Calculations in VASP with rev-vdW-DF2 are used here. They should find the biaxial strain in the (0001) plane at which Hf3Se5S (R3) reaches an in-plane stress of -1.47 GPa, within 0.10 GPa. For this search, the available settings are -1, -0.5, +0.5 and +1 %. Values in between cannot be calculated.

The first run, at +0.5 %, gives 0.69 GPa.

Our value is too high. Because more stretching needs more tensile stress, the search moves toward -0.5 %. That run gives -0.72 GPa.

Next comes a linear estimate. The last two runs point to about -1.03 %. At -1 %, the closest setting, the result is -1.47 GPa.

This is within the tolerance. The search ends.